An effective hole mass of 0.790 mₑ, to within 0.050 mₑ, is sought among 10 crystals that contain tellurium. Each candidate in turn is calculated with rSCAN in GPAW 26.7.0. Earlier calculations provide the band gap of every candidate, as listed in the following table.

```
candidate          band gap (eV)
ZnIn2Te4 (I-4)               1.3
MgZn2Te3 (P3m1)              1.9
Cs2TeBr6 (Fm-3m)             2.2
Rb2TeBr6 (Fm-3m)             2.1
Na2TeBr6 (Fm-3m)             2.0
Zn3Te2Se (P3m1)              1.1
ZnGaInTe4 (I-4)              1.4
ZnGa2Te4 (I-4)               1.5
GeTe (R3m)                   0.6
Na2Zn3Te4 (P-43m)            1.4
```

In earlier results for crystals that contain tellurium, a larger effective hole mass was mostly found where the band gap was larger. This relation, limited to crystals that contain tellurium, is used to select candidates.

The search starts with Na2TeBr6, which gives 1.409 mₑ. Too high, so the search moves to a smaller band gap. ZnGa2Te4, at 1.5 eV, yields 0.251 mₑ. Since the result falls short of the target, MgZn2Te3 is chosen next for its larger band gap of 1.9 eV. Its value is 0.284 mₑ. Summary of the unsuccessful search: according to the rule used and the results to date, the required band gap lies between 1.9 eV and 2.0 eV. No candidate left untried falls in that range. Closest value: 0.284 mₑ, obtained for MgZn2Te3.